**Finding the pressure at which SiO2 (P3_221) reaches a target lattice parameter c**

The question addressed here is the pressure needed for the lattice parameter c of SiO2 (P3_221) to reach 5.3856 Å within 0.0090 Å. It is answered by PBEsol calculations run in VASP 6.6.1. Calculations are available only at 0, 1.5, 3 and 6 GPa.

A first calculation at 0 GPa yields 5.4525 Å.

So far the value is too high. It is known that pressure usually shortens the lattice parameters. The next run accordingly used 1.5 GPa and obtained 5.3908 Å.

This satisfies the tolerance around the target 5.3856 Å, and the search concludes after two runs.